## Crystals that contain selenium: locating a crystal with a prescribed mean nearest-neighbour distance

To identify a crystal with a mean nearest-neighbour distance of 2.4432 Å (tolerance 0.0100 Å) among 11 crystals that contain selenium, LDA calculations were run in SIESTA for one candidate at a time. The table below lists the mean atomic mass, known in advance for each candidate.

```
candidate    structure  mean atomic mass (u)
NbMoSeS3          P3m1                  60.7
PbSe2           rutile                 121.7
ZrSnTe2Se2        P2/m                 103.8
AlInSe3            R32                  75.7
ZrTeSe            C2/m                  99.3
Zn2Cd2TeSe3        R3m                  90.0
RhAsSe3           C2/m                  82.9
WSeS              P3m1                  98.3
SnTeSe          P6_3mc                 108.4
Sn2Pb2Se3S          Pm                 115.1
Mg2Sn2SeS3          Cm                  57.6
```

Earlier results for crystals that contain selenium showed that those with a higher mean atomic mass mostly had a larger mean nearest-neighbour distance. This guided the choice of candidates.

1. A first calculation for ZrTeSe yielded a mean nearest-neighbour distance of 2.7219 Å.
2. The next candidate, NbMoSeS3, was chosen for its lower mean atomic mass of 60.7 u, because the previous value was too high. It gave 2.4447 Å.

This crystal met the requirement, and the search ended after two runs.